Tuning the width of the top valence band of Mg3Sb2 (P-3m1) by isotropic strain

At which isotropic strain does the width of the top valence band of Mg3Sb2 (P-3m1) come to 2.04 eV? The tolerance is 0.03 eV. Runs are done with r2SCAN in the unnamed plane-wave code. Calculations can be done for 0, +0.65, +2.12 and +5.68 % and for no other settings.

First setting 0 %. The value comes out as 2.59 eV. Run one was at an extreme setting. The value was above the target. Only one direction is left to search. +0.65 % was tried next. Result: 2.53 eV. The last two points on a straight line give about +5.96 % for the target. The run goes to +5.68 %, the nearest option, and gives 2.06 eV. The value is within the tolerance. The target was 2.04 eV. Runs made: three runs.